### Finding the pressure that gives ZrMoCN (R3m) the right mean nearest-neighbour distance

This search looks for the pressure that brings the mean nearest-neighbour distance of ZrMoCN (R3m) to 2.195 Å, to within 0.001 Å, using PET-MAD-S 1.6 in UPET. Because runs can only be performed at 0, 3, 6 and 12 GPa, the question comes down to choosing among these settings.

A first calculation at 3 GPa yields 2.202 Å. It is known that pressure usually brings the atoms closer together. Since the value found so far is too high, the search shifts accordingly to 6 GPa, where the result is 2.195 Å. With that, the target of 2.195 Å is met within the tolerance, and two runs turned out to be enough.